**A target substitution energy among tin-doped crystals**

Using PBEsol in the unnamed code, candidates from 8 tin-doped crystals are calculated one after the other until one has a substitution energy within 0.20 eV of 2.16 eV. Distances to the site's neighbours for each candidate, from earlier calculations:

| candidate | crystal structure | defect | mean distance to neighbours (Å) |
|---|---|---|---|
| Al3CuP2Se2 | P-4m2 | Sn-doped, cell of 32 atoms | 2.5718 |
| Al3In | I4/mmm | Sn-doped, cell of 32 atoms | 3.0716 |
| Hf5NbC6 | P-3m1 | Sn-doped, cell of 48 atoms | 2.3132 |
| SiO2 | P3_221 | Sn-doped, cell of 27 atoms | 1.9259 |
| Ta2NbC3 | P-3m1 | Sn-doped, cell of 24 atoms | 2.2610 |
| GeSb2Te4 | R-3m | Sn-doped, cell of 28 atoms | 3.0624 |
| AlInSbP | R3m | Sn-doped, cell of 28 atoms | 2.6763 |
| MgB2 | P6/mmm | Sn-doped, cell of 72 atoms | 2.5268 |

Within tin-doped crystals, earlier results mostly pair a larger distance to the site's neighbours with a lower substitution energy. The selection follows this.

1. A first calculation on Sn-doped Ta2NbC3 returns 5.66 eV.
2. The result lies above the target, so the search moves to a larger distance to the site's neighbours. Sn-doped AlInSbP, at 2.6763 Å, gives 0.48 eV.
3. A linear estimate from the last two results places the target near a distance to the site's neighbours of 2.5416 Å. The closest remaining candidate is Sn-doped MgB2 (2.5268 Å), which gives 2.05 eV.

That matches the target within tolerance, and the search ends with this crystal.